### Finding the strain along [11-20] under uniaxial stress that gives ZrNbCN (R3m) a desired Fermi velocity

The aim here is to find the strain along [11-20] under uniaxial stress at which ZrNbCN (R3m) has a Fermi velocity of 6.70 ×10⁵ m/s to within 0.01 ×10⁵ m/s. We address this with PBEsol in VASP 6.6.1. Runs are available at 0, +1, +2 and +3 % and at no other settings.

Our first calculation was done at 0 %. It yields 6.77 ×10⁵ m/s.

Because the first run was already at a limit of the range and came out too high, the remaining choices all fall on one side. +1 % was next in line and produced 6.71 ×10⁵ m/s.

This is close enough to 6.70 ×10⁵ m/s to satisfy the tolerance, and the search stops at this point.